Our candidates are 10 crystals that contain calcium. The goal is a band gap of 5.596 eV, within 0.200 eV. Each calculation uses SCAN in VASP and covers one crystal. The structures used here come from an earlier relaxation with PBEsol. For each candidate we already know the mean atomic mass. The table lists it.

| candidate | mean atomic mass (u) |
|---|---|
| CaCO3 (R-3c) | 20.0 |
| CsKCa2Sb2 (Pmmm) | 82.6 |
| CaGeO3 (R-3c) | 32.1 |
| Ca2SbBr (P-6m2) | 70.5 |
| SrCaZrPtO6 (Pmmm) | 51.0 |
| CaSiO3 (R-3c) | 23.2 |
| CaTiAl2O6 (P4/mmm) | 23.8 |
| CaAlPbBiO6 (F-43m) | 57.9 |
| SrCaRu2O6 (I-42m) | 42.6 |
| CaAsO3 (Fm-3m) | 32.6 |

Earlier results for crystals that contain calcium show that those with a higher mean atomic mass mostly have a smaller band gap. We use this to guide the choice.

First up is SrCaRu2O6, with a band gap of 0.000 eV.

The result is too low. We move to a lower mean atomic mass and take CaCO3 (20.0 u). It gives 5.707 eV.

The search is over after two runs: this crystal is the one we were looking for.